Search for a given mean nearest-neighbour distance among crystals that contain tin

This entry seeks, among 15 crystals that contain tin, one with a mean nearest-neighbour distance of 2.16 Å, within 0.04 Å. The mean nearest-neighbour distance is calculated for one candidate at a time with PBEsol in VASP.

Known values of mean atomic mass for all candidates are listed below.

```
candidate,mean atomic mass (u)
CoAu3Sn4 (P2/m),140.6
SiGeSnPbO8 (Imm2),46.2
CoCu2Sn (P4mm),76.2
ZnSn2O5 (Cmcm),47.8
Ca6GeSnO2 (Fm-3m),46.4
GeSn5 (F222),111.0
InAg2Sn (P4/mmm),112.3
BaSrSn2O4 (P2_1),65.8
Sn4TeSeS2 (Pm),93.2
In2Au3Pd2Sn3 (P2/m),139.0
Hf5CuSn3 (P6_3/mcm),145.8
SnSeS (I2_12_12_1),76.6
Mn2SnS4 (Cmmm),51.0
SrSnSe3 (cubic perovskite),88.6
KAlSn2O6 (P4/mmm),39.9
```

Among crystals that contain tin, a higher mean atomic mass has mostly gone with a larger mean nearest-neighbour distance in earlier results, and the search uses this to choose. For GeSn5, the first candidate, the calculation gives 2.93 Å. With the result too high, KAlSn2O6 is chosen for its lower mean atomic mass of 39.9 u. It returns 2.14 Å. The search ends here, since this crystal meets the target of 2.16 Å.